Tuning the mean nearest-neighbour distance of TiCu (P4/nmm) through the pressure

The aim of this part of the work was to locate the pressure for which the mean nearest-neighbour distance of TiCu (P4/nmm) equals 2.55 Å within a tolerance of 0.01 Å. The calculations were carried out with PBEsol in VASP. Since runs are possible only at 0, 3, 6 and 12 GPa, the answer is restricted to these values.

The first calculation, at 6 GPa, gives 2.53 Å. It is known that pressure usually brings the atoms closer together. As the current result was too low, this pointed to 0 GPa as the next setting, and the run there gave 2.57 Å. From a linear estimate through the previous two runs, the target should lie at about 3.0 GPa. The closest setting that can be used is 3 GPa, and it gives 2.55 Å. This is close enough to the target of 2.55 Å to fall within the tolerance, which ended the search.